# The maximum zone-centre phonon frequency without LO shift across crystals of the WC type and how to locate a target value

Using VASP 6.6.1 with r2SCAN, we calculate the maximum zone-centre phonon frequency without LO shift of one candidate at a time until one of the 11 crystals of the WC type comes within 10.0 cm⁻¹ of 502.7 cm⁻¹.

For each candidate, the volume per atom is known from previous calculations. We list these values first.

| candidate | volume per atom (Å³) |
|---|---|
| MoN | 10.10 |
| NbP | 15.99 |
| MnCo | 10.10 |
| HfSe | 19.23 |
| VN | 8.55 |
| TiS | 14.86 |
| NbAl | 17.18 |
| ZrSe | 20.13 |
| TiSe | 17.15 |
| TaP | 15.80 |
| VSe | 15.45 |

Earlier results for crystals of the WC type show that those with a larger volume per atom mostly have a lower maximum zone-centre phonon frequency without LO shift. We use this to guide the choice.

1. We start with HfSe. Its maximum zone-centre phonon frequency without LO shift is 216.2 cm⁻¹.
2. Since we are below the target, we move to a smaller volume per atom. The candidate is MoN (10.10 Å³), and it gives 502.0 cm⁻¹.

This crystal is the one we were looking for, since its result lies within the tolerance of the target.